Setting the maximum zone-centre phonon frequency without LO shift of AlAgSe2 (I-42d) through the pressure

I search for the pressure that gives AlAgSe2 (I-42d) a maximum zone-centre phonon frequency without LO shift of 364.91 cm⁻¹, within 0.70 cm⁻¹. The runs use r2SCAN in the unnamed plane-wave code. The available runs cover 0, 0.5, 1, 1.5 and 2 GPa, with nothing in between.

I start at 0 GPa and get 360.25 cm⁻¹. A value below the target came from the very first run, which used an extreme setting. Only the settings on the opposite side are left, and 0.5 GPa is tried next, giving 363.55 cm⁻¹.

That is the right direction, but not yet far enough. At 1 GPa, further on, I get 366.80 cm⁻¹. Although 364.91 cm⁻¹ falls between the results for the neighbouring settings 0.5 GPa and 1 GPa, neither of them comes within the tolerance, so the search ends without a match. Of the two, 0.5 GPa comes closest with 363.55 cm⁻¹, and interpolating linearly between them puts the target near 0.71 GPa.